I looked for the biaxial strain in the (11-20) plane at which the minimum optical phonon frequency of LiAlO2 (R-3m) hits 244 cm⁻¹ (tolerance 1 cm⁻¹), using LDA in VASP. Runs are only available at -0.5, 0, +0.5 and +1 %.

A first run at 0 % gives 266 cm⁻¹.

That is too high, and one run doesn't tell which way to go, so I tried -0.5 %: 272 cm⁻¹.

That made it worse, so the next run is at +1 % on the other side, giving 243 cm⁻¹.

That is within the tolerance, so the search stops here.